**Which of the crystals of space group P3m1 has the wanted bulk modulus**

The bulk modulus is to be 87.72 GPa, within 7.00 GPa, for one of 13 crystals of space group P3m1. Candidates are calculated singly with PET-MAD-S 1.6, using UPET 0.3.1. From earlier calculations, the mean nearest-neighbour distances of the candidates are as follows.

| candidate | mean nearest-neighbour distance (Å) |
|---|---|
| Y5GaN6 | 2.2465 |
| CuAuPd2Sn | 2.6048 |
| Cd3HgTe2S2 | 2.6283 |
| GaCuSeS | 2.3010 |
| NbSi4C5 | 1.9126 |
| Si9Ge2C | 2.2508 |
| Cd6Se5S | 2.6245 |
| CdSiBi2 | 2.7346 |
| MgZn2Te2Se | 2.6052 |
| InAuSb2 | 2.7065 |
| K2Mg2SbP | 2.9038 |
| Ti3Mo3C2N4 | 2.1513 |
| Al2SbAs | 2.5257 |

Among crystals of space group P3m1, a larger mean nearest-neighbour distance has mostly gone with a lower bulk modulus in earlier results, and we use this to choose.

Starting with GaCuSeS, the calculated bulk modulus is 69.30 GPa. Too low. We therefore take Y5GaN6, whose mean nearest-neighbour distance is smaller (2.2465 Å), and obtain 126.83 GPa. The result is too high, so a crystal with a larger mean nearest-neighbour distance comes next: Si9Ge2C, with a mean nearest-neighbour distance of 2.2508 Å. It gives 92.40 GPa. We have found the crystal matching 87.72 GPa, after three runs.